At which strain along [100] under uniaxial stress does the band gap of AlGa3O6 (Cm) reach 3.256 eV, within 0.006 eV? This is answered with r2SCAN calculations in VASP 6.6.1. The crystal structures were relaxed beforehand with PBEsol. The available settings are limited to 0, +1.2, +2.4 and +3.6 %.

Starting at 0 %, the calculation gives 3.377 eV. Run one sat at the edge of the available settings and came out too high. With one side left to search, +2.4 % is next. Result: 3.296 eV. By a linear estimate the target lies at about +3.6 %. The next run is at the nearest available setting, +3.6 %: 3.254 eV. The target was 3.256 eV. This result is within tolerance, and the search stops here.

Runs, in order of execution:

```
strain (%),band gap (eV)
0,3.377
2.4,3.296
3.6,3.254
```